The strain along [110] under uniaxial stress required for a target minimum direct gap of SiO2 (rutile)

Calculations with PBEsol+D3(BJ) in SIESTA are used to find the strain along [110] under uniaxial stress that brings the minimum direct gap of SiO2 (rutile) to 5.127 eV, within 0.020 eV. Calculations are available only at the following settings: -2, -1, 0, +1 and +2 %.

A first run is made at 0 %. It gives 5.346 eV. This is too high, and one run does not show which way to go. A second run at +1 % gives 5.240 eV.

A straight line through the last two runs reaches the target at about +2.1 %. The nearest available setting, +2 %, gives 5.130 eV. The value falls inside the tolerance around the target, 5.127 eV, and the search ends.